# Search over strain along [0001] under uniaxial stress for a target band gap of Mg3Zn2O5 (R-3m)

Runs with LDA in CP2K 2026.2 were carried out on Mg3Zn2O5 (R-3m) to find the strain along [0001] under uniaxial stress that gives a band gap of 1.972 eV, within 0.010 eV. The structures used here had been relaxed beforehand with PBE. Calculations can be carried out only at the following settings: -1.5, 0, +1.5 and +3 %.

A first run was made at +3 %, giving 1.870 eV.

The first run was made at an end of the available range, and the value obtained was too low. Only settings on one side therefore remain, and +1.5 % is used next. A value of 1.971 eV is obtained.

The value is accepted, since it falls within the tolerance of the target. The search ends after two runs.